Here is how I looked for the biaxial strain in the plane normal to [001] that brings the shortest interatomic distance of CsPbCl3 (cubic perovskite) to 2.863 Å, within 0.001 Å. All runs used PBE in the unnamed plane-wave code. For the setting itself, the options are limited to 0, +0.6, +1.2, +1.8, +2.4 and +3 %.

The run at 0 % came first, with 2.868 Å. After the first result came back too high at an end of the range, the search could only go one way. +1.2 % was next in line and returned 2.857 Å.

The last two runs, joined by a straight line, point to roughly +0.55 %. I used +0.6 %, the closest available, and it gave 2.862 Å. That was close enough, so the search ended after three runs.